Share of Al replaced by Ga as a means of setting the maximum zone-centre vibration frequency of AlN (zinc blende)

At which share of Al replaced by Ga does the maximum zone-centre vibration frequency of AlN (zinc blende) come to 677 cm⁻¹, to within 2 cm⁻¹? Calculations with PBE in the unnamed code are used to answer this. Calculations are available only at the following settings: 0, 25, 50, 75 and 100 %.

The search begins at 50 %, where the result is 687 cm⁻¹. The value is too high, and one run alone does not indicate how the setting should change. A second calculation at 100 % yields 648 cm⁻¹. With the target enclosed by the runs at 50 % and 100 %, the following calculation is made at the intermediate setting 75 %, giving 677 cm⁻¹. The result is within the tolerance, so no further run is needed. In total, three runs were made.